Among 8 crystals of space group C2/m, we look for one whose formation energy comes to -1.4026 eV/atom, with a tolerance of 0.0400 eV/atom. We compute the formation energy candidate by candidate, using PBEsol in Quantum ESPRESSO 7.5. Each candidate's mean nearest-neighbour distance is known from earlier calculations. The values are as follows.

<table>
<tr><th>candidate</th><th>mean nearest-neighbour distance (Å)</th></tr>
<tr><td>Mg2ZnCdSe4</td><td>2.69</td></tr>
<tr><td>YTaO4</td><td>1.96</td></tr>
<tr><td>YScAl2N4</td><td>2.11</td></tr>
<tr><td>ScGaCu2O4</td><td>1.88</td></tr>
<tr><td>Y5InN6</td><td>2.40</td></tr>
<tr><td>NaLiCO3</td><td>1.58</td></tr>
<tr><td>NbAs2</td><td>2.60</td></tr>
<tr><td>Y6Sc4GaInN12</td><td>2.25</td></tr>
</table>

The choice follows a trend from earlier results. In crystals of space group C2/m, the formation energy is mostly higher when the mean nearest-neighbour distance is larger. Our first calculation treats ScGaCu2O4 and gives a formation energy of -1.8702 eV/atom. Since the last value is too low, the next candidate is Y6Sc4GaInN12, with a larger mean nearest-neighbour distance of 2.25 Å. We obtain -1.5400 eV/atom. From a linear estimate based on the last two results, we expect the target near a mean nearest-neighbour distance of 2.40 Å. The nearest remaining candidate is Y5InN6, at 2.40 Å, which yields -1.5379 eV/atom. This is below the target, so we pick a crystal with a larger mean nearest-neighbour distance next: NbAs2, with a mean nearest-neighbour distance of 2.60 Å. It gives -0.5861 eV/atom. The search toward the target of -1.4026 eV/atom ends without a match. Based on the results and the rule I follow, the mean nearest-neighbour distance should lie between 2.40 Å and 2.60 Å, but none of the candidates I have not yet tried falls there. The closest value belongs to Y5InN6: -1.5379 eV/atom.